Using UPET 0.3.1 with PET-OMat-S, we calculate the elastic constant C11 of 9 crystals of space group P-3m1 that contain silicon one at a time, until one reaches 284.6 GPa within 9.0 GPa. From earlier calculations, the formation energy of each candidate is already known. The values are listed below.

| candidate | formation energy (eV/atom) |
|---|---|
| Zr5TaSi2C4 | -0.8258 |
| Ti5TaSi2C4 | -0.8474 |
| YAl2SiGe | -0.4002 |
| Al2PdSi2 | -0.0739 |
| Ta4V6GaSi | -0.2551 |
| MnCo2RuSi2 | -0.4814 |
| SrTi2Si2 | -0.1987 |
| Hf5TaSi2C4 | -0.8585 |
| YNbBe2Si2 | -0.5680 |

To choose among the candidates, we use a trend seen in earlier results for crystals of space group P-3m1 that contain silicon: those with a higher formation energy mostly show a lower elastic constant C11.

We begin with Ti5TaSi2C4, which gives 342.6 GPa.

This is too high, so we turn to a crystal with a higher formation energy: Zr5TaSi2C4, whose formation energy is -0.8258 eV/atom. It gives 308.9 GPa.

We are above the target, and a crystal with a higher formation energy comes next: YNbBe2Si2, at -0.5680 eV/atom. Its result is 290.8 GPa.

This is close enough to the target, so we have found the crystal in question.